Among 11 crystals of two elements, we search for one whose minimum direct gap is 6.50 eV within 0.20 eV. The candidates are calculated one by one with MS2, using VASP. Before these calculations, the structures were relaxed with a different method, PBEsol.

We start from the known mean atomic mass of each candidate, listed here.

\begin{tabular}{lrr}
\hline
candidate & structure & mean atomic mass (u) \\
\hline
Ga2O3 & C2/m & 37.49 \\
Sn3N4 & P6\_3/m & 58.88 \\
BN & zinc blende & 12.41 \\
Si3Ge & Imm2 & 39.22 \\
SnO2 & P3\_121 & 50.24 \\
ZrO2 & P4\_2/nmc & 41.07 \\
SnO2 & rutile & 50.24 \\
ZnO & rock salt & 40.69 \\
SiO2 & P1 & 20.03 \\
TiO2 & P3\_221 & 26.62 \\
GeO2 & P3\_121 & 34.88 \\
\hline
\end{tabular}

In crystals of two elements, as earlier results show, the minimum direct gap mostly decreases as the mean atomic mass becomes higher. This served as our guide in the search.

1. Our first candidate, Si3Ge, gives a minimum direct gap of 1.07 eV.
2. To bring the value up, we take SiO2 (P1), which has a lower mean atomic mass (20.03 u). This gives 6.16 eV.
3. Since the value is too low, the next choice is BN, with a lower mean atomic mass of 12.41 u. Its result is 9.78 eV.

The search is stopped at this point. Taken together, the results and the search rule place the mean atomic mass of the wanted crystal between 12.41 u and 20.03 u, with 6.50 eV as the aim. No untried candidate has a mean atomic mass inside that interval. The nearest value we obtained was 6.16 eV, for SiO2 (P1).